Calculations with PBEsol in the unnamed plane-wave code search 12 crystals that contain platinum for a mean nearest-neighbour distance of 2.7579 Å, within 0.0100 Å, one candidate at a time. The known mean atomic mass of the candidates is collected in the following table.

```
candidate   structure  mean atomic mass (u)
CoPt2Rh          C2/m                   138
PdPt3      Cu3Au type                   173
AlPt         I4_1/amd                   111
Co3Ni4Pt         P2/m                    76
Ti3Pt           Pm-3n                    85
CaZnGaPt          R3m                    93
PtRhIr2          P4mm                   171
Pd3Pt          I4/mmm                   129
PdPt2          I4/mmm                   166
Sr2AgPt           R3m                   120
Pt6SiGe2          P-6                   149
NiPtSi2        Pmn2_1                    77
```

The search draws on a trend among crystals that contain platinum: in earlier results, those with a higher mean atomic mass mostly show a larger mean nearest-neighbour distance.

1. The search starts with CaZnGaPt, whose mean nearest-neighbour distance comes out at 2.6408 Å.
2. That is too low, so the next candidate has a higher mean atomic mass: AlPt, at 111 u. It gives 2.6068 Å.
3. The calculation for AlPt departs from the target instead of approaching it. Other factors besides the mean atomic mass clearly play a part, and the search proceeds. Since the value is too low, the search moves to Pt6SiGe2, whose mean atomic mass is higher at 149 u. Its result is 2.4617 Å.
4. Against expectation, Pt6SiGe2 lands further from the target. The mean atomic mass alone does not govern the result, so we keep searching. To raise the result, the next candidate is PtRhIr2, whose mean atomic mass of 171 u is higher. It gives 2.6811 Å.
5. Since the value is too low, the search moves to PdPt3, whose mean atomic mass is higher at 173 u. Its result is 2.7605 Å.

This crystal is the one the search looks for, so the search ends.